# Picking from crystals that contain indium by minimum direct gap

Candidates are 12 crystals that contain indium. Want minimum direct gap at 3.7 eV, within 0.1 eV. PBE0@PBE in GPAW 26.7.0, one at a time. Relaxation was done separately, with PBE.

Table of candidates with their known mean atomic mass:

```
candidate           mean atomic mass (u)
Cs2InAgCl6 (Fm-3m)                 70.12
ZnIn2Se4 (I-4)                     87.27
Al2Ga3InP6 (Cm)                    46.98
SrLaInO4 (I4mm)                    57.91
AlIn3O6 (R3)                       46.74
Ga3In2P5 (Imm2)                    59.37
AlInO3 (R-3c)                      37.96
GaInO3 (R32)                       46.51
Ga3InN4 (Cm)                       47.50
AlInSbP (Pmm2)                     73.63
GaInO3 (R3c)                       46.51
InB2N3 (Cm)                        29.74
```

Earlier results on crystals that contain indium: as the mean atomic mass rises, the minimum direct gap mostly falls. A higher mean atomic mass usually means a smaller minimum direct gap. This guides which candidate to try.

Started with Ga3In2P5. Got 2.3 eV.

This is below the target, so a crystal with a lower mean atomic mass is next: AlInO3, with 37.96 u. It gives 4.2 eV.

Too high. Next comes GaInO3 (R32), whose mean atomic mass is higher at 46.51 u. Its result is 3.8 eV.

So this crystal meets the target of 3.7 eV. Search finished after three runs.